The question is at which strain along [0001] under uniaxial stress the uniaxial stress of CoNiTe2 (P-3m1) reaches -1.3 GPa, within 0.3 GPa. I answer it with PBEsol calculations in SIESTA 5.4.2. The protocol allows runs at -2, -1, +1 and +2 % and at no other settings.

I begin with a run at +2 % and obtain 2.5 GPa. So far the value is too high. It is known that more stretching needs more tensile stress. I therefore choose +1 % as the next setting and obtain 1.4 GPa.

Drawing a straight line through the last two runs puts the target at roughly -1.5 %. I take -1 %, the nearest available, and get -1.4 GPa. This is within the tolerance, so I stop here.